Suppose we want a crystal with a heat capacity at 300 K of 20.45 J/(K·mol of atoms), give or take 0.20 J/(K·mol of atoms), among 11 crystals that contain indium. We calculate the heat capacity at 300 K of the candidates one by one with PBEsol, using Quantum ESPRESSO.

For each candidate, the volume per atom is known from previous calculations. These values are collected here.

| candidate | volume per atom (Å³) |
|---|---|
| AlIn2N3 (P-3m1) | 11.10 |
| AlInP2 (P-4m2) | 22.75 |
| ScInSi2O7 (C2) | 11.73 |
| YIn2Cu3O6 (C2/m) | 14.09 |
| TiInAg2 (Heusler) | 17.49 |
| LiIn2Rh (Heusler) | 16.52 |
| NaInSe2 (R-3m) | 23.71 |
| GaInP2 (P-4m2) | 22.61 |
| AlIn3As4 (P-43m) | 26.72 |
| In2Pd (antifluorite) | 21.31 |
| Li2InRh (F-43m) | 15.03 |

Earlier results for crystals that contain indium show that those with a larger volume per atom mostly have a higher heat capacity at 300 K. We used this to guide our choice of candidates.

1. We start with AlInP2. Its heat capacity at 300 K is 21.70 J/(K·mol of atoms).
2. We need to bring the value down, so the next crystal should have a smaller volume per atom. We pick In2Pd (21.31 Å³) and get 25.10 J/(K·mol of atoms).
3. Against the rule of thumb, In2Pd takes us further from the target. The volume per atom is clearly not the whole story, but the search goes on. Since we are above the target, we look for a smaller volume per atom. For ScInSi2O7 it is 11.73 Å³, and the result is 17.04 J/(K·mol of atoms).
4. If the result changes linearly with the volume per atom through the last two points, the target lies at about 15.78 Å³. We therefore take LiIn2Rh, whose volume per atom of 16.52 Å³ is the closest left, and get 24.06 J/(K·mol of atoms).
5. From a linear estimate based on the last two results, a volume per atom of about 14.06 Å³ should reach the target. The best match left is YIn2Cu3O6, at 14.09 Å³, which gives 20.32 J/(K·mol of atoms).

This crystal fulfils the target of 20.45 J/(K·mol of atoms). It is the one we were looking for, found after five runs.